This memo describes a search among 13 sheets that contain germanium for one with a band gap of 0.419 eV, within 0.080 eV. Candidates are calculated one by one with PBE+D3(BJ) in CP2K. For each candidate, the mean nearest-neighbour distance is already known from previous calculations and is listed below.

\begin{tabular}{lrr}
\hline
candidate & form & mean nearest-neighbour distance (Å) \\
\hline
GeSnSe4 & single layer & 2.6261 \\
CdGeCl6 & 2 layers & 2.3793 \\
SiGeSe2S2 & single layer & 2.3954 \\
GeSeS & 2 layers & 2.4901 \\
GeSnSe2S2 & single layer & 2.5350 \\
GeSnTe4 & single layer & 2.8705 \\
GeSnC2 & single layer & 1.9205 \\
GaTlGe2Te2 & single layer & 2.6224 \\
GeSn2Se6 & single layer & 2.6526 \\
GeC & single layer & 1.8712 \\
GeSn3S8 & single layer & 2.5289 \\
GeAsSe & single layer & 2.4134 \\
GeSnS4 & 2 layers & 2.4694 \\
\hline
\end{tabular}

Within sheets that contain germanium, earlier results show a smaller band gap for most of those with a larger mean nearest-neighbour distance. This serves as a guide in choosing among the candidates.

The first candidate is GeSnS4, whose band gap comes out as 0.878 eV.

With the result too high, a candidate with a larger mean nearest-neighbour distance is selected, namely GaTlGe2Te2 at 2.6224 Å. It yields 0.000 eV.

A straight line through the last two results puts the target at a mean nearest-neighbour distance of about 2.5494 Å. Of the remaining candidates, GeSnSe2S2 comes nearest (2.5350 Å), and it gives 0.418 eV.

The crystal sought has thus been found after three runs.